Matching a prescribed maximum atomic spin moment within a set of crystals of space group P4/mmm that contain palladium

The question is which of 12 crystals of space group P4/mmm that contain palladium has a maximum atomic spin moment of 3.02 μB, within 0.10 μB. I calculate the maximum atomic spin moment for one candidate at a time with PBE in Quantum ESPRESSO.

Earlier calculations give the following volume per atom for the candidates.

```
candidate   volume per atom (Å³)
NiPd                       13.26
Fe2CoPd                    12.70
Fe2Co2NiPd                 12.18
Fe9PdPt2                   12.99
CoNi2Pd                    12.10
FePd                       13.92
Co2PdPt                    13.42
Mn2CoPd                    13.47
Mn2FePd9                   14.95
FeAuPd6                    15.36
Ni2PdPt                    13.33
CoPd                       13.37
```

For crystals of space group P4/mmm that contain palladium, earlier results show the volume per atom and the maximum atomic spin moment mostly rising together: a larger volume per atom, a larger maximum atomic spin moment. I choose the candidates with this in mind.

I begin with CoNi2Pd and obtain a maximum atomic spin moment of 1.90 μB. With the result below the target, I go to a larger volume per atom and calculate NiPd (13.26 Å³). It gives 0.78 μB. With NiPd, the value moved away from the target. This shows that the volume per atom is not the only thing that counts. I continue. Since the result falls short of the target, I choose FeAuPd6, with a larger volume per atom of 15.36 Å³. It yields 3.37 μB. Drawing a straight line through the last two results gives a volume per atom of about 15.08 Å³ for the target. Of those left, Mn2FePd9 is closest, at 14.95 Å³. The result is 3.95 μB. The result for Mn2FePd9 moved away from the target, against the rule of thumb. The volume per atom is clearly not all that counts. I continue the search. Since the result exceeds the target, I choose FePd, with a smaller volume per atom of 13.92 Å³. It yields 3.05 μB. This is the crystal sought. The search is complete.